Calculations with PET-OMAD-S in UPET 0.3.1 tell us at which pressure the change in volume per atom of SiGe (zinc blende) equals −6.388 % within 0.200 %. Only the settings 1.5, 3, 4.5 and 6 GPa are available for a run, and the search stays within them.

Starting at 1.5 GPa, we find −1.856 %. The search starts at the end of the available range, but the value there is too high. As a result, every remaining candidate lies on one side, and 3 GPa comes next. It yields −3.541 %. The last two runs, joined by a straight line, point to about 5.5 GPa. At 6 GPa, the nearest available setting, we find −6.492 %. That is close enough to the target of −6.388 %, and the search ends here.